Task: find the biaxial strain in the (0001) plane at which the in-plane stress of Se (P3_121) reaches -0.4 GPa, within 0.1 GPa. Each run calculates the in-plane stress with PBE+D3(BJ) in GPAW. The available settings are -2.4, -1.2, +1.2 and +2.4 %. Runs at other settings are not possible.

Starting at +2.4 %, the result is 0.7 GPa. The current value is too high. Since more stretching needs more tensile stress, the next run uses -1.2 %, which gives -0.4 GPa. The tolerance is met, which completes the search after two runs.